The task is to find the share of S replaced by Te that brings the density of Mg2SeS (R-3m) to 3.5 g/cm³, within 0.1 g/cm³, using PET-OMAD-S in UPET. Here the choice is fixed in advance: a run is possible at 0, 25, 50, 75 and 100 % and at no other setting.

First we try 100 %, which gives 4.6 g/cm³.

Look at where we started: an end of the range, and the value was already too high. Only one direction is left, so we go to 50 %, which gives 4.1 g/cm³.

Right direction, but not far enough yet. Next is 0 %, further along, with 3.5 g/cm³.

Close enough to 3.5 g/cm³, and the search ends after three runs.